# Memo: biaxial strain in the (001) plane needed to reach a target minimum direct gap for Mn4Te3Se (P4mm)

Question: at which biaxial strain in the (001) plane does the minimum direct gap of Mn4Te3Se (P4mm) reach 1.259 eV, within 0.009 eV? Calculations with r2SCAN+rVV10 in VASP 6.6.1 are used to answer it. All geometries come from an earlier relaxation with rev-vdW-DF2. Runs are available only at -1, -0.5, 0 and +0.5 %.

A first calculation at 0 % returns 1.315 eV. That is too high, and one run does not show which way to go. A second run at +0.5 % gives 1.354 eV. A straight line through the last two runs reaches the target at about −0.72 %. The nearest available setting is −0.5 %, which gives 1.276 eV. The trend is right but the step was too small, so −1 % was tried next, giving 1.230 eV. The search ends without a match. The target of 1.259 eV lies between the results for −1 % and −0.5 %, two neighbouring settings, but neither is within tolerance. The closest is −0.5 %, with 1.276 eV. A straight line between the two results reaches the target at about −0.68 %.